Using Quantum ESPRESSO with PBEsol, candidates among 11 films that contain fluorine are calculated one by one until one has an electron affinity of 1.990 eV, within 0.070 eV.

From previous calculations, the band gap of each candidate is listed below.

| candidate | crystal structure | film | band gap (eV) |
|---|---|---|---|
| MgF2(110) | – | 10 Å, F at the surface | 5.886 |
| ZnPbPF(100) | P4/nmm | 5.9 Å | 0.772 |
| CaHgI2F2(11-20) | R-3m | 3.9 Å | 2.747 |
| Rb3Sr3Se2C3O7F3(11-20) | – | 8 Å, Se at the surface | 2.785 |
| SrCdSbF(100) | P4/nmm | 4.4 Å | 0.407 |
| Al4N3F3(100) | C2 | 12.2 Å | 1.609 |
| NaPF6(001) | Fm-3m | 3.9 Å | 7.176 |
| LiAlF4(110) | – | 9 Å, F at the surface | 6.605 |
| CsNbF6(11-20) | R-3 | 8.0 Å | 5.646 |
| LiAgF2(11-20) | P6_3/mmc | 5.9 Å | 1.818 |
| BiF3(010) | Pnma | 7.2 Å | 4.467 |

Earlier results for films that contain fluorine show that those with a larger band gap mostly have a smaller electron affinity. This guides the choice. For CsNbF6(11-20), taken first, the electron affinity is 3.945 eV. To bring the value down, NaPF6(001) is chosen (band gap 7.176 eV, larger). Result: 1.952 eV. That matches. Search done after two runs.